### A search through crystals of space group P6_222 for a given minimum direct gap

The task is to find a crystal among 9 crystals of space group P6_222 whose minimum direct gap is 3.30 eV. A deviation of 0.20 eV is allowed. We calculate one candidate after another with PBEsol in ABINIT. Each candidate comes with a known mean atomic mass. Here are the values.

| candidate | mean atomic mass (u) |
|---|---|
| SnO2 | 50.24 |
| SiO2 | 20.03 |
| ZnSe | 72.18 |
| CO2 | 14.67 |
| TiO2 | 26.62 |
| ZnTe | 96.49 |
| GeO2 | 34.88 |
| ZnS | 48.72 |
| LaPO4 | 38.98 |

The choice is guided by earlier results for crystals of space group P6_222. In those, the mean atomic mass and the minimum direct gap mostly move in opposite directions. A higher mean atomic mass therefore points to a smaller minimum direct gap.

ZnSe is calculated first. Its minimum direct gap is 0.65 eV.

This is too low. So we pick a crystal with a lower mean atomic mass: GeO2, with 34.88 u. It gives 3.25 eV.

The value agrees with 3.30 eV within the tolerance. So this crystal is the one we wanted.